Here is the search for a Debye temperature of 802.5 K, within 10.0 K, among 9 crystals of space group Amm2. Each candidate was calculated in turn with PET-MAD-S 1.6 in UPET 0.3.1.

Earlier calculations already give the volume per atom of every candidate, listed below.

| candidate | volume per atom (Å³) |
|---|---|
| Ta2Nb3C2N3 | 11.13 |
| Hf3Ti3Si4 | 16.60 |
| Nb3V2CN4 | 10.12 |
| TaVIn2O8 | 14.17 |
| Ga4As3P | 22.16 |
| AlB3SbP3 | 15.17 |
| Mg3CdSeS3 | 24.18 |
| IrMoO5 | 12.93 |
| Al2Ga2SbAs3 | 24.41 |

Earlier results for crystals of space group Amm2 show that those with a larger volume per atom mostly have a lower Debye temperature, so I used that to guide the choice.

Hf3Ti3Si4 came first and gave 433.9 K. Since the result was too low, I moved to a crystal with a smaller volume per atom, Nb3V2CN4 (10.12 Å³), and got 801.8 K. This one fits, and the search ended after two runs.